Task: find the biaxial strain in the (001) plane at which the volume per atom of BaSrZrSnO6 (F-43m) reaches 13.9 Å³, within 0.1 Å³. Calculations use PET-MAD-S 1.6 in UPET 0.3.1. Runs are possible at -2, -1, 0, +1 and +2 % only.

First run, at +1 %: 14.4 Å³.

It is known that stretching a crystal usually gives it more volume. The value is too high, so -1 % is the next setting. It gives 13.9 Å³.

That meets the target of 13.9 Å³ within the tolerance. No further runs are needed.